# Screening films with (10-10) faces by maximum atomic spin moment

Task: pick out, from 15 films with (10-10) faces, one with a maximum atomic spin moment of 1.959 μB (within 0.060 μB). The maximum atomic spin moment comes from PBEsol runs in VASP, one crystal per run.

We start from known values. Earlier calculations give the density of states near the Fermi level listed here for each candidate.

```
candidate,crystal structure,film,DOS within 0.2 eV of the Fermi level (states/eV per atom)
Cr3NiSb4(10-10),P-3m1,6.8 Å,0.593
Ba2TiMnSe5S(10-10),–,"12 Å, S at the surface",0.274
Be2Fe(10-10),P6_3/mmc,7.2 Å,0.478
TiCrSb2(10-10),–,"14 Å, Sb at the surface",0.580
Co(10-10),hcp,10.6 Å,0.895
FeSn(10-10),P6/mmm,12.0 Å,0.792
FeGe(10-10),–,"7 Å, Ge at the surface",0.864
CrPtTe4(10-10),P-3m1,13.7 Å,0.491
Ni(10-10),hcp,8.5 Å,1.808
CrPtSbP(10-10),–,"7 Å, P at the surface",0.569
FeRu4(10-10),–,"12 Å, Fe at the surface",1.126
Ti2Cr2Sb3P(10-10),–,"14 Å, P at the surface",0.633
FeNi(10-10),R-3m,5.0 Å,1.090
CrPdSbAs(10-10),–,"7 Å, As at the surface",0.553
MgCo2(10-10),P6_3/mmc,12.3 Å,1.076
```

For films with (10-10) faces, earlier results link density of states near the Fermi level and maximum atomic spin moment. Where the density of states near the Fermi level is higher, the maximum atomic spin moment is mostly smaller. That steers the search.

CrPtTe4(10-10) comes first. Its maximum atomic spin moment is 2.886 μB.

The result is above the target. We move to FeNi(10-10), with a higher density of states near the Fermi level of 1.090 states/eV per atom. Its result is 2.865 μB.

That is too high. So we pick a crystal with a higher density of states near the Fermi level: Ni(10-10), whose density of states near the Fermi level is 1.808 states/eV per atom. It gives 0.678 μB.

A lower density of states near the Fermi level should bring the value up. So we try FeRu4(10-10), at 1.126 states/eV per atom. The result is 2.496 μB.

The search ends here without a match. The results so far and the rule behind the search suggest that the wanted crystal should have a density of states near the Fermi level between 1.126 states/eV per atom and 1.808 states/eV per atom. None of the untried candidates falls in that range. The closest result was that of FeRu4(10-10), at 2.496 μB.